PBE+D3(BJ) calculations in VASP are used to identify, among 15 selenium-doped crystals, a crystal whose gap between filled and empty levels equals 0.173 eV within 0.020 eV. One candidate is calculated at a time.

The following table lists the candidates together with their change in volume per atom, taken from earlier calculations.

<table>
<tr><th>candidate</th><th>crystal structure</th><th>defect</th><th>change in volume (%)</th></tr>
<tr><td>TiSnS4</td><td>P-3m1</td><td>Se-doped, cell of 24 atoms</td><td>0.90</td></tr>
<tr><td>ZrS2</td><td>CdI2 type</td><td>Se-doped, cell of 27 atoms</td><td>0.76</td></tr>
<tr><td>ZrPCl</td><td>P3m1</td><td>Se-doped, +0.8% biaxial strain in the (0001) plane, cell of 27 atoms</td><td>-1.28</td></tr>
<tr><td>BiSb5Te6</td><td>P3m1</td><td>Se-doped, cell of 36 atoms</td><td>-0.72</td></tr>
<tr><td>Sb2S3</td><td>R-3m</td><td>Se-doped, cell of 35 atoms</td><td>0.59</td></tr>
<tr><td>YIO</td><td>P4/nmm</td><td>Se-doped, cell of 24 atoms</td><td>-1.21</td></tr>
<tr><td>MoTeS</td><td>P-3m1</td><td>Se-doped, cell of 24 atoms</td><td>-1.10</td></tr>
<tr><td>CdHgI2Br2</td><td>P-4m2</td><td>Se-doped, cell of 24 atoms</td><td>-1.83</td></tr>
<tr><td>SbOF</td><td>Pnma</td><td>Se-doped, cell of 24 atoms</td><td>6.06</td></tr>
<tr><td>AgIO4</td><td>I-42m</td><td>Se-doped, cell of 24 atoms</td><td>-3.10</td></tr>
<tr><td>Bi4Te3S3</td><td>R3m</td><td>Se-doped, cell of 30 atoms</td><td>0.62</td></tr>
<tr><td>MgI2</td><td>CdI2 type</td><td>Se-doped, cell of 27 atoms</td><td>-0.74</td></tr>
<tr><td>HfSnS4</td><td>P3m1</td><td>Se-doped, cell of 24 atoms</td><td>1.01</td></tr>
<tr><td>BiSbTe2</td><td>P3m1</td><td>Se-doped, cell of 36 atoms</td><td>-0.79</td></tr>
<tr><td>ZrNCl</td><td>R-3m</td><td>Se-doped, cell of 24 atoms</td><td>0.70</td></tr>
</table>

For selenium-doped crystals, it is known from earlier results that the gap between filled and empty levels is mostly larger where the change in volume per atom is larger. This relation is applied when candidates are chosen. The search begins with Se-doped Bi4Te3S3, for which a gap between filled and empty levels of 0.310 eV is calculated. The result lies above the target, and the next candidate is therefore Se-doped BiSb5Te6, whose change in volume per atom is smaller at -0.72 %. A value of 0.073 eV is obtained. A larger change in volume per atom is sought next because the value is too low, and Se-doped Sb2S3, with a change in volume per atom of 0.59 %, gives 0.186 eV. This result is within the tolerance, so this crystal was identified as the one sought.